Finding the thickness of a film with (010) faces at which SrCl2 (Pnnm) reaches a chosen band gap

For SrCl2 (Pnnm), the task is to find the thickness of a film with (010) faces at which the band gap comes to 5.03 eV, give or take 0.01 eV. The runs were done with PBEsol in VASP 6.6.1. Since the calculations can only be done at 6.6, 10, 13.3 and 16.6 Å, the question really comes down to which of these settings gets closest.

At 16.6 Å, the starting point, the result is 5.01 eV. Starting at an extreme setting has a useful consequence here: the value was too low, so every remaining candidate lies on the same side. The next run used 10 Å and returned 5.06 eV.

With the target somewhere between 10 Å and 16.6 Å, the obvious next setting is 13.3 Å. The result is 5.03 eV. This result is within the tolerance, which ends the search.